Which of 13 crystals of three elements comes to a band gap of 0.48 eV, within 0.10 eV, was determined through successive PBE+D3(BJ) calculations in CP2K 2026.2, one candidate per run. The crystal structures used in these calculations had previously been relaxed with PBEsol. The mean atomic mass of each candidate is already known and is listed in the following table.

| candidate | structure | mean atomic mass (u) |
|---|---|---|
| LaAlO3 | cubic perovskite | 42.78 |
| CaHgBr3 | R3c | 96.08 |
| Ga3InO6 | Cm | 42.00 |
| GaAsO4 | P3_121 | 34.77 |
| GaAlP2 | Cm | 39.66 |
| SrZn2Sb2 | P-3m1 | 92.38 |
| InAg3O2 | Cmce | 78.40 |
| Ba2ZnN2 | I4/mmm | 73.61 |
| MgSnO3 | R-3 | 38.20 |
| MgZn3O4 | Cm | 35.56 |
| Hg5Te4Se | Cm | 159.23 |
| Ga2PN | P-4m2 | 46.11 |
| ZnCd2Se3 | P3m1 | 87.85 |

For crystals of three elements, earlier calculations indicate that the band gap is mostly smaller where the mean atomic mass is higher. The search made use of this.

For CaHgBr3, the first crystal calculated, the band gap is 0.00 eV.

As the value is below the target, InAg3O2 is chosen next for its lower mean atomic mass of 78.40 u, and it gives 0.00 eV.

Too low a value calls for a lower mean atomic mass, so Ba2ZnN2, with 73.61 u, follows and gives 0.42 eV.

This crystal is therefore the one that was sought, and the search ended there.